Lattice parameter c of SiSn3O8 (R-3) as a function of share of Sn replaced by Hf

At which share of Sn replaced by Hf does the lattice parameter c of SiSn3O8 (R-3) reach 8.89 Å, within 0.01 Å? Calculations with PBEsol in SIESTA answer this. The available settings are limited to 0, 33.3, 66.7 and 100 %.

The first run, at 66.7 %, gives 8.94 Å. The value is above the target. To find the direction, a second run is made at 0 %, giving 8.89 Å. This lies within the tolerance of the target, so the search ends.